Which of 9 crystals that contain silicon has a minimum direct gap of 4.470 eV within 0.200 eV? To answer this, candidates were calculated one after another using PW91 as implemented in ABINIT. The atomic positions and cell parameters used were those obtained from a previous PBEsol relaxation. The mean atomic mass of each candidate is already known and is listed below.

```
candidate	mean atomic mass (u)
SiGe3 (P6_3mc)	61.49
Ti3SiO8 (P2/m)	24.97
SiGe (P6_3mc)	50.36
SiC (P6_3mc)	20.05
Si5SnC6 (P3m1)	27.60
SiC (wurtzite)	20.05
Si2GeO6 (C222)	24.98
Hf3SiO8 (P2/m)	57.63
SiCO4 (F-43m)	17.35
```

Earlier results for crystals that contain silicon show that those with a higher mean atomic mass mostly have a smaller minimum direct gap, and this trend was used to guide the choice of candidates.

The first candidate is SiGe, for which the minimum direct gap comes out at 0.292 eV.

Being below the target, this result points to a lower mean atomic mass. SiCO4, with 17.35 u, was therefore calculated next and gives 5.939 eV.

A linear estimate from the two most recent results places the target near a mean atomic mass of 25.94 u. The nearest remaining candidate is Si2GeO6, with 24.98 u, which yields 4.753 eV.

From the last two results, a linear estimate gives a mean atomic mass of approximately 26.80 u. Among the candidates not yet calculated, Si5SnC6 (27.60 u) is nearest, and its value is 2.396 eV.

The search ended without success. Judging from the values already computed and from the rule by which candidates were chosen, a suitable crystal would have its mean atomic mass in the range 24.98 u to 27.60 u. No remaining candidate meets this condition. Of those calculated, Si2GeO6 came closest, at 4.753 eV.